In this part we want to find which of 11 crystals that contain oxygen has a maximum zone-centre phonon frequency without LO shift of 798.67 cm⁻¹, within 30.00 cm⁻¹. The maximum zone-centre phonon frequency without LO shift is calculated for one candidate at a time with r2SCAN+rVV10 in VASP. The table below lists the mean atomic mass of each candidate, which we already know.

```
candidate,structure,mean atomic mass (u)
CO2,Cmce,14.67
CdPbO2,P4mm,87.90
B2O3,R-3c,13.92
Ce2TiO6,P-3m1,47.12
NiSb2O6,P-31m,44.25
TiSnPb2O6,P4/mmm,67.70
ZrSnO4,Cmmm,45.66
WMoO4,P-6m2,57.30
CdO,P4/nmm,64.20
MoO3,P2_1/m,35.99
AgIO4,I-42m,49.79
```

Our choice was guided by earlier results for crystals that contain oxygen, where those with a higher mean atomic mass mostly have a lower maximum zone-centre phonon frequency without LO shift.

First we calculated CO2: 2409.38 cm⁻¹.

Since this is too high, the next candidate should have a higher mean atomic mass. We chose CdPbO2 (87.90 u) and got 491.82 cm⁻¹.

Following a straight line through the last two points, the target should be at a mean atomic mass of roughly 76.18 u. TiSnPb2O6 (67.70 u) is the closest remaining candidate, and it gives 764.93 cm⁻¹.

Drawing a straight line through the two latest results, we expect the target near a mean atomic mass of 65.20 u. The closest remaining candidate is CdO at 64.20 u, which gives 463.06 cm⁻¹.

With CdO the value moved the wrong way, even though the rule of thumb said otherwise. The mean atomic mass alone does not settle it, so we went on. To bring the value up, the next choice has a lower mean atomic mass: AgIO4, at 49.79 u, giving 810.79 cm⁻¹.

This crystal fits the target of 798.67 cm⁻¹, and the search ends after five runs.